**A search of films that contain indium for a prescribed surface energy**

Among 13 films that contain indium, one is sought whose surface energy equals 0.9 J/m² to within 0.1 J/m². Candidates are calculated in turn with PET-OMAD-S, using UPET.

Earlier calculations provide the mean nearest-neighbour distance for every candidate. These values are given in the following table.

\begin{tabular}{lrrr}
\hline
candidate & crystal structure & film & mean nearest-neighbour distance (Å) \\
\hline
Sc3InN4(11-20) & R-3m & 8.1 Å & 2.14 \\
GaInAs2(11-20) & R3m & 6.2 Å & 2.49 \\
In2CS(11-20) & R3m & 5.7 Å & 2.23 \\
ScInO3(001) & C2/m & 19.7 Å & 2.07 \\
Cs2InAgF6(110) & Fm-3m & 12.7 Å & 2.30 \\
Ga2In2SbAs3(010) & Cm & 10.6 Å & 2.52 \\
AlGa2InAs4(11-20) & R3m & 4.1 Å & 2.44 \\
GaInN2(010) & Cm & 8.4 Å & 1.96 \\
GaInTeS(100) & Pmn2\_1 & 4.1 Å & 2.57 \\
AlIn2SbAs2(11-20) & P3m1 & 4.3 Å & 2.55 \\
InAgS2(110) & I-42d & 6.3 Å & 2.43 \\
AlIn2Sb2As(11-20) & P3m1 & 4.4 Å & 2.62 \\
In3SbPN(11-20) & P3m1 & 8.1 Å & 2.38 \\
\hline
\end{tabular}

Earlier results for films that contain indium show that those with a larger mean nearest-neighbour distance mostly have a lower surface energy. This guides the choice of candidates. Starting with Ga2In2SbAs3(010), one obtains a surface energy of 0.5 J/m². Since the value is too low, In3SbPN(11-20) is calculated next, its mean nearest-neighbour distance (2.38 Å) being smaller. The result is 0.3 J/m². The result for In3SbPN(11-20) moved away from the target, contrary to the rule of thumb. The mean nearest-neighbour distance is therefore not the only factor, and the search continues. Being too low, this result points to a crystal with a smaller mean nearest-neighbour distance. The choice falls on Sc3InN4(11-20) (2.14 Å), which yields 2.5 J/m². Drawing a straight line through the last two points, one expects the target at a mean nearest-neighbour distance of roughly 2.31 Å. Cs2InAgF6(110), with 2.30 Å, lies nearest to this and yields 0.3 J/m². On a linear estimate from the two most recent results, the target corresponds to a mean nearest-neighbour distance near 2.26 Å. The closest remaining candidate is In2CS(11-20), at 2.23 Å. Its result is 0.9 J/m². Since this result is within the tolerance, the crystal in question is the one looked for.